## Finding the strain along [0001] under uniaxial stress that gives Cd6TeSe3S2 (P31m) a chosen mean nearest-neighbour distance

At which strain along [0001] under uniaxial stress does the mean nearest-neighbour distance of Cd6TeSe3S2 (P31m) equal 2.599 Å, within 0.001 Å? Calculations with Stillinger-Weber in LAMMPS settle it. Only -1.2, 0, +1.2 and +2.4 % can be used. Other settings are not available for runs.

The opening run uses 0 %. It yields 2.588 Å.

The value so far is too low. It is known that stretching a crystal usually moves its atoms apart. The next setting is therefore +2.4 %. It gives 2.599 Å. The result meets the target of 2.599 Å within the tolerance. The search stops after two runs.